## Searching crystals that contain gallium for a wanted maximum zone-centre phonon frequency without LO shift

The aim is to find, among 13 crystals that contain gallium, one with a maximum zone-centre phonon frequency without LO shift of 344.12 cm⁻¹, within 20.00 cm⁻¹. We calculate the maximum zone-centre phonon frequency without LO shift for one candidate at a time with MACE-MPA-0 in MACE. The bulk modulus of every candidate is already known from earlier calculations:

```
candidate     structure  bulk modulus (GPa)
Mn3Ga2Co3          R-3m              128.13
NbGaO4            I-4m2              165.11
GaInBi2O6            R3              130.38
AlGaS3              R32               91.13
GaIn3P4            Amm2               69.35
Ba3Ga2O6         I4/mmm               95.28
YAl2GaO6             Cm              143.45
ScGaIn2O6         P-6m2              151.70
Sc3AlGaN5           R3m              212.32
LaAl2GaO6            R3              180.81
Mn2AlGa2           Cmmm              100.81
Ga3In3Sb2As4         Pm               47.84
Zn2Ga3InO8         R-3m              158.79
```

For crystals that contain gallium, earlier results point to a rule: a higher bulk modulus usually means a higher maximum zone-centre phonon frequency without LO shift. That guides the choice of candidates. The first candidate is Ga3In3Sb2As4, with a maximum zone-centre phonon frequency without LO shift of 231.50 cm⁻¹. Too low. We move to a higher bulk modulus and try AlGaS3 (91.13 GPa), which gives 350.43 cm⁻¹. That matches the target of 344.12 cm⁻¹, so the search ends here.